This search goes through 14 crystals of four elements one at a time, calculating the effective electron mass with PBE+D3 in CP2K 2026.2, until one reaches 0.215 mₑ within 0.020 mₑ. The crystal structures had been relaxed beforehand with PBE.

The table gives the band gap of each candidate, taken from earlier calculations.

```
candidate            band gap (eV)
AlGaIn2Se6 (Cm)              0.485
Li16Sb2N8O (R-3)             2.615
Si2GeSnO8 (P3)               2.888
BaMgC2O6 (R-3m)              4.105
Al6GaAs6N (Imm2)             0.953
Cs2ZnSnBr6 (I4/m)            1.116
Cs6ZnCdBr10 (I-42m)          3.270
Zn2Cd2Te3Se (Fmm2)           0.608
Al2Ga2Sb3As (C2)             0.310
Cs2CaZnBr6 (Fm-3m)           2.382
SrCaSn2O6 (I-42m)            1.720
Si3GeSn2N8 (Pm)              1.908
Mg2ZnCdO4 (Imm2)             0.624
Al4GaBN6 (Cm)                3.454
```

Earlier results for crystals of four elements suggest that the effective electron mass is mostly larger where the band gap is larger, and the search uses this as a guide. First up is AlGaIn2Se6: its effective electron mass comes out at 0.165 mₑ. The result is below the target, so we moved to Mg2ZnCdO4, whose band gap is larger at 0.624 eV. It gives 0.211 mₑ. This meets the target of 0.215 mₑ, so it is the crystal in question.